**Finding the share of Ni replaced by Pt that gives AlNi3 (Cu3Au type) the wanted net spin moment per atom**

This search looks for the share of Ni replaced by Pt that brings the net spin moment per atom of AlNi3 (Cu3Au type) to 0.09 μB, within 0.01 μB, using PBEsol in the unnamed plane-wave code. Runs are possible only at 0, 16.7, 50 and 83.3 %.

Run one is at 83.3 % and gives 0.06 μB.

Result too low at the extreme setting used first. Only one side is left to try, starting with 16.7 %: 0.17 μB.

A linear estimate from the last two runs points to about 65 %. The closest available setting, 50 %, gives 0.13 μB.

No setting meets the target of 0.09 μB. The results of 50 % and 83.3 %, neighbouring settings, lie on either side of it, but neither is within the tolerance. Closest is 83.3 %, with 0.06 μB. A straight line between the two results reaches 0.09 μB at about 69 %.